# Pressure and the band gap of Al3SbAsP (P3m1)

We seek the pressure that brings the band gap of Al3SbAsP (P3m1) to 0.96 eV, within 0.02 eV, using G0W0@PBE calculations in ABINIT. All structures were first relaxed with PBE. The admissible settings are 0, 2, 4, 6 and 8 GPa, and no others.

Run 1 (0 GPa): 1.11 eV. Since the first run already sat at an end of the range and came out too high, every remaining candidate lies on one side of it. Next: 4 GPa. Result: 0.95 eV. The target is 0.96 eV, and this result is within the tolerance. Total: two runs. Interpolation between the runs places exactly 0.96 eV at about 3.75 GPa.